At which strain along [010] under uniaxial stress does the mean nearest-neighbour distance of CoNi2Cu4 (Imm2) reach 2.473 Å, within 0.001 Å? We answer this with MACE-MPA-0 calculations in MACE. Runs can be performed at 0, +0.75, +1.5 and +2.25 %, but not at any intermediate setting.

At +0.75 %, the first result is 2.479 Å.

That is above the target. A second run, at +2.25 %, gives 2.467 Å and shows the direction.

Drawing a straight line through the latest two points puts the target near +1.50 %. At +1.5 %, the closest setting, the result is 2.473 Å.

This is within the tolerance, so the search ends here after three runs.